The question is at which share of Cl replaced by Br the band gap of CsCl (CsCl type) comes to 5.199 eV to within 0.040 eV. It is answered by calculations with revPBE in PySCF 2.15.1. The structures used here come from an earlier relaxation carried out with PBEsol. Only the settings 0, 25, 50, 75 and 100 % are available for the calculations.

First setting: 100 %. Result: 4.919 eV.

Since the result at the extreme setting was already too low, the search continues on the one remaining side with 75 %, which gives 5.046 eV.

On a linear estimate the target lies at about 45 %. Of the settings available, 50 % is nearest. It gives 5.186 eV.

With this result inside the tolerance, the search is concluded.